This section determines the biaxial strain in the (001) plane at which the volume per atom of BaSiO3 (Amm2) reaches 14.231 Å³, within 0.040 Å³. The question is answered by calculations with MACE-MPA-0 in MACE 0.3.16. Results can be obtained at -2, -1, 0, +1 and +2 %, and at no other settings.

The starting point is -2 %, which gives 13.565 Å³.

It is known that stretching a crystal usually gives it more volume. As the value at this stage is too low, the search proceeds to 0 %, which gives 13.951 Å³.

According to a linear estimate from the last two runs, the target lies at about +1.5 %. The calculation is carried out at +1 %, the nearest available setting, and produces 14.151 Å³.

The last run approached the target but did not reach it. Continuing in the same direction, a calculation at +2 % returns 14.357 Å³.

The settings +1 % and +2 % are adjacent among those available, and the target of 14.231 Å³ lies between their results, yet neither result falls within the tolerance. The closer of the two is +1 %, with 14.151 Å³. Linear interpolation between the two results places the target at about +1.4 %.